We want the strain along [001] under uniaxial stress at which TiNb5W2C4 (Pm) has a volume per atom of 13.133 Å³, to within 0.007 Å³. The runs use AM05 in SIESTA. The available settings are -0.8, 0, +0.8 and +1.6 %. There are no runs at any other setting.

At 0 %, the result is 13.177 Å³. The value so far is too high. Since stretching a crystal usually gives it more volume, the next setting to try is −0.8 %, on the side that this points to. It gives 13.134 Å³. That meets the target of 13.133 Å³ within the tolerance, which ends the search.